### A target volume per atom among crystals that contain germanium

We searched 11 crystals that contain germanium for a volume per atom of 18.5 Å³ within 0.3 Å³, calculating one candidate at a time with GFN1-xTB in tblite. The known mean atomic mass of each candidate:

| candidate | mean atomic mass (u) |
|---|---|
| Si3Ge (P3) | 39.2 |
| Ge7C (P3m1) | 65.1 |
| Si5Ge2Sn3 (R3m) | 64.2 |
| SiGe (rock salt) | 50.4 |
| Si3Ge2 (R-3m) | 45.9 |
| SiGe2 (fluorite) | 57.8 |
| Ge7Pb (P3m1) | 89.5 |
| Si2Ge11Sn3 (Pm) | 75.7 |
| SiGe8SnC2 (Cm) | 62.7 |
| Si3GeSnC3 (Pmm2) | 39.0 |
| SiGe3Sn4 (P3m1) | 90.1 |

Among crystals that contain germanium, a higher mean atomic mass has mostly gone with a larger volume per atom in earlier results. The choice follows this.

1. First up is Si3GeSnC3: 13.8 Å³.
2. Since the value is too low, we pick SiGe2 with its higher mean atomic mass (57.8 u) and obtain 19.7 Å³.
3. From a straight line through the last two points, the mean atomic mass should be near 54.0 u. We choose SiGe, with 50.4 u, and obtain 18.4 Å³.

SiGe reaches 18.4 Å³, which meets the target.